Matching a target effective electron mass within crystals of space group P-3 that contain oxygen

I search 14 crystals of space group P-3 that contain oxygen for an effective electron mass of 2.215 mₑ ± 0.040 mₑ, calculating one candidate after another with PBEsol in VASP 6.6.1. For each candidate, the band gap is already known from earlier calculations:

```
candidate    band gap (eV)
BaLi2MgP2O8          5.849
Mg4Ta2O9             0.471
K3NaSe2O6            4.281
K2TeO3               3.453
KNa3Te2O6            3.478
Na2TeO3              3.209
Ba3Si6N2O12          4.647
Sr3Si6N2O12          4.490
K3NaTe2O6            3.463
Li14P2N6O3           3.770
BaGa2Si2O8           4.216
Rb2Sn2Pb2O7          2.724
Cs2Sn2Pb2O7          2.832
CsSbP2O8             3.172
```

Guide for the choice: in earlier results for crystals of space group P-3 that contain oxygen, crystals with a larger band gap have mostly had a smaller effective electron mass. My first run is for Li14P2N6O3. The effective electron mass is 0.648 mₑ. Too low. I pick Rb2Sn2Pb2O7, with a smaller band gap of 2.724 eV, and get 0.829 mₑ. The result is below the target. Next is Mg4Ta2O9, whose band gap is smaller at 0.471 eV. It gives 2.242 mₑ. This crystal fits the requirement. Search complete.